Sought: a crystal among 10 crystals that contain arsenic with a mean nearest-neighbour distance of 2.64 Å, to within 0.02 Å. Calculations use PET-OMat-S+D3(BJ) in UPET 0.3.1, one candidate after another.

The mean atomic mass of each candidate is already known:

| candidate | structure | mean atomic mass (u) |
|---|---|---|
| Mg4ZnCdAs4 | Pm | 57.5 |
| Al2AsP | R3m | 40.0 |
| As4P3I3 | Cm | 77.3 |
| BAs | wurtzite | 42.9 |
| Rb4CdAsP | R3m | 80.0 |
| Al4Ga3InAs2P6 | Pm | 48.0 |
| GaInAsP | R3m | 72.6 |
| AlIn3Sb3As | R3m | 101.5 |
| Bi5As3Te6 | Pm | 145.4 |
| In2AsP | P3m1 | 83.9 |

Earlier results for crystals that contain arsenic link mean atomic mass and mean nearest-neighbour distance: where the mean atomic mass is higher, the mean nearest-neighbour distance is mostly larger. This rule guides the search.

The first calculation, for Al2AsP, gives 2.38 Å.

The result is too low. Next is GaInAsP, whose mean atomic mass is higher at 72.6 u, and it gives 2.43 Å.

That lies below the target. Choosing a higher mean atomic mass leads to AlIn3Sb3As, at 101.5 u, which gives 2.64 Å.

Its result matches the target of 2.64 Å within the tolerance, and the search stops after three runs.